The task is to find, among 10 crystals of three elements, a crystal whose effective hole mass is 1.426 mₑ, within 0.008 mₑ. Each candidate is calculated in turn with PBE as implemented in VASP 6.6.1. Values of the minimum direct gap are already available for all candidates from earlier calculations and are summarized in the following table.

```
candidate  structure  minimum direct gap (eV)
Pb6S5O          C2/m                      0.4
LuAlN2      I4_1/amd                      1.4
Si2GeC3       P6_3mc                      3.2
ZnPbTe2          R3m                      1.4
CaMgTe4       P2_1/c                      1.5
YAlN2       I4_1/amd                      1.2
Sr3Zr2O7      I4/mmm                      3.4
MgZn7O8          R3m                      0.8
ScIn2N3        P-3m1                      1.0
LuAlSe3         C2/m                      1.4
```

Among crystals of three elements, a larger minimum direct gap has mostly gone together with a larger effective hole mass in earlier results, and the choice of candidates is guided by this.

1. The search begins with LuAlN2. Its effective hole mass is 0.400 mₑ.
2. Since the result is too low, the next candidate should have a larger minimum direct gap. We choose Sr3Zr2O7, with 3.4 eV, and obtain 1.421 mₑ.

No further crystals need to be examined, since this one meets the target within the tolerance.